**Data on films with (10-10) faces: selection by surface energy**

A crystal with a surface energy of 2.8 J/m², to within 0.1 J/m², is to be found among 10 films with (10-10) faces. Each candidate is calculated in turn with MACE-MPA-0 in MACE.

Values of the mean nearest-neighbour distance from earlier calculations are given below for all candidates.

| candidate | crystal structure | film | mean nearest-neighbour distance (Å) |
|---|---|---|---|
| W2Mo(10-10) | P-3m1 | 7.7 Å | 2.6373 |
| Ti2CrN3(10-10) | P-3m1 | 5.1 Å | 1.9139 |
| AlGaInAs3(10-10) | P6_3mc | 7.1 Å | 2.4969 |
| MgS(10-10) | wurtzite | 7.0 Å | 2.3806 |
| ZrVC2(10-10) | R-3m | 5.4 Å | 2.0091 |
| InAs(10-10) | wurtzite | 7.6 Å | 2.6362 |
| Pt2Ge(10-10) | P-62m | 5.9 Å | 2.5207 |
| PtTe2(10-10) | CdI2 type | 7.0 Å | 2.6639 |
| ZnO(10-10) | wurtzite | 8.5 Å | 1.9360 |
| MgTe(10-10) | wurtzite | 16.0 Å | 2.7761 |

A trend known from earlier results for films with (10-10) faces was used: a larger mean nearest-neighbour distance mostly goes with a lower surface energy.

For the first candidate, Pt2Ge(10-10), a value of 1.3 J/m² is found. A crystal with a smaller mean nearest-neighbour distance is required, as the last value is too low. ZrVC2(10-10), whose mean nearest-neighbour distance is 2.0091 Å, yields 2.8 J/m². The target 2.8 J/m² is thereby met, so this crystal was taken as the one looked for.